This entry follows a search through 11 crystals of three elements for a band gap of 3.877 eV, within 0.200 eV. Each candidate is calculated in turn with r2SCAN+D3(BJ)-ATM, using the unnamed plane-wave code.

Earlier calculations have already provided the formation energy for all candidates. They are:

| candidate | structure | formation energy (eV/atom) |
|---|---|---|
| Hg4TeSe3 | P-43m | -0.2205 |
| Al7AsP6 | Cm | -0.7116 |
| LiInTe2 | I-42d | -0.7684 |
| Al2PN | P3m1 | -0.5723 |
| Ru3WO8 | Immm | -1.4843 |
| Lu2Zr2O7 | Fd-3m | -3.7500 |
| P4S3O3 | C2 | -0.8256 |
| LuGaO3 | R-3c | -2.9209 |
| NbSiAs | P4/nmm | -0.6852 |
| Ca2Ge3O8 | C2/m | -2.4052 |
| NbMo3N4 | P4/mmm | -0.3955 |

The choice is guided by earlier results for crystals of three elements, where the band gap is mostly smaller when the formation energy is higher.

The search begins with LiInTe2, at 1.962 eV. The result is below the target, so the next candidate should have a lower formation energy. Ca2Ge3O8, with -2.4052 eV/atom, comes out at 3.944 eV. This crystal is the one we were after, and the search ends.